**Search over pressure for a target volume per atom of CdSe (zinc blende)**

The question addressed is at which pressure the volume per atom of CdSe (zinc blende) reaches 21.82 Å³, within 0.50 Å³. This is answered by PBE calculations in the unnamed plane-wave code. Calculations can be carried out only at the following settings: -2, 0, 9, 15 and 30 GPa.

A first run was made at 0 GPa, giving 29.74 Å³. It is known that pressure lowers the volume per atom. As the current value is too high, 9 GPa is chosen for the next run, and a value of 25.76 Å³ is obtained. The linear estimate based on the last two runs is about 17.9 GPa. Since 15 GPa is the nearest available setting, it was chosen, giving 24.18 Å³. According to a straight line through the last two points, the target lies at about 24.0 GPa. A run at the nearest setting, 30 GPa, yielded 21.62 Å³. This agrees with the target of 21.82 Å³ within the tolerance. The search is therefore completed, after four runs.